Among 9 crystals that contain calcium, one with a formation energy of -0.71 eV/atom within 0.07 eV/atom is sought. The calculations use PBE in VASP 6.6.1, one candidate at a time.

From earlier calculations, mean nearest-neighbour distance is already known for each candidate:

<table>
<tr><th>candidate</th><th>mean nearest-neighbour distance (Å)</th></tr>
<tr><td>Ca3SiGe5 (R3)</td><td>2.69</td></tr>
<tr><td>CaOsS3 (Pnma)</td><td>2.47</td></tr>
<tr><td>Ca2Li2SbAs (Pmm2)</td><td>2.75</td></tr>
<tr><td>Sr3CaHg2Sn2 (P-4m2)</td><td>3.44</td></tr>
<tr><td>Ba3CaP2O (P4/mmm)</td><td>2.72</td></tr>
<tr><td>CaBi3 (Cu3Au type)</td><td>3.54</td></tr>
<tr><td>CaZn2Cd3O6 (P3m1)</td><td>2.12</td></tr>
<tr><td>CaTiO3 (Imma)</td><td>2.04</td></tr>
<tr><td>CaV2PbO6 (P4/mmm)</td><td>2.07</td></tr>
</table>

For crystals that contain calcium, earlier results indicate that formation energy is mostly higher where mean nearest-neighbour distance is larger. The search uses this to pick candidates.

The search begins with CaBi3, which gives -0.38 eV/atom. Since the result is above the target, Ca2Li2SbAs is chosen next for its smaller mean nearest-neighbour distance of 2.75 Å. Its result is -0.84 eV/atom. The value lies below the target. A candidate with a larger mean nearest-neighbour distance is needed. Sr3CaHg2Sn2, at 3.44 Å, gives -0.66 eV/atom. Being within the tolerance, this crystal concludes the search.